Transverse speed of sound among crystals that contain gallium

To find which of 9 crystals that contain gallium came to a transverse speed of sound of 2.72 km/s, within 0.09 km/s, candidates were calculated singly in UPET 0.3.1 with PET-OMat-S. Earlier calculations had given the mean nearest-neighbour distance for each candidate, listed in the table below.

```
candidate,structure,mean nearest-neighbour distance (Å)
Al2GaIn3Sb6,P3m1,2.749
GaFe,CsCl type,2.506
AlGa2SbAs2,I-4m2,2.534
GaAuAsP,Pmm2,2.406
Sc5GaN6,P-6m2,2.133
AlGa2AsP2,I-4m2,2.407
Sc3Ga2N5,Immm,2.174
NbGaCS,R3m,2.263
ScGaB2N4,P-42m,1.745
```

Earlier results for crystals that contain gallium showed that those with a larger mean nearest-neighbour distance mostly had a lower transverse speed of sound, and this guided the choice of candidates.

1. The search began with ScGaB2N4, which gave 3.34 km/s.
2. To bring the value down, Sc5GaN6 was calculated next, its mean nearest-neighbour distance being 2.133 Å and thus larger. The result was 4.22 km/s.
3. Sc5GaN6 went against the expected trend, moving away from the target, which showed that more than the mean nearest-neighbour distance mattered. Since the value exceeded the target, the next candidate was AlGa2SbAs2, with a larger mean nearest-neighbour distance of 2.534 Å. Its result was 2.68 km/s.

The crystal therefore met the requirement, and the search stopped here.